This search covered 9 crystals of space group I-4 that contain nitrogen and sought a mean nearest-neighbour distance of 1.756 Å, within 0.010 Å. Each candidate was calculated individually with MACE-MPA-0 using MACE.

For all candidates, the mean atomic mass was available beforehand and is listed below.

| candidate | mean atomic mass (u) |
|---|---|
| TlGe2SbN4 | 65.93 |
| MgSi2GeN4 | 26.14 |
| YAlIn2N4 | 50.19 |
| AlGa4N5 | 37.59 |
| Si5GeN8 | 23.22 |
| Ga4InN5 | 46.37 |
| NaH2N | 9.75 |
| Zn2GaPN4 | 35.94 |
| Zn2AlPN4 | 30.59 |

Candidates were chosen according to earlier findings for crystals of space group I-4 that contain nitrogen, in which a higher mean atomic mass mostly accompanied a larger mean nearest-neighbour distance. The calculation for Ga4InN5, the first candidate, yielded 1.983 Å. To lower the result, we selected MgSi2GeN4, whose mean atomic mass of 26.14 u was lower, and obtained 1.882 Å. The value lay above the target, and the search moved to a lower mean atomic mass. The candidate NaH2N, with a mean atomic mass of 9.75 u, gave 1.397 Å. A linear estimate from the last two results indicated a mean atomic mass of about 21.88 u. The nearest remaining candidate, Si5GeN8 (23.22 u), yielded 1.758 Å. The search among crystals ended here, as this candidate matched the target within the tolerance.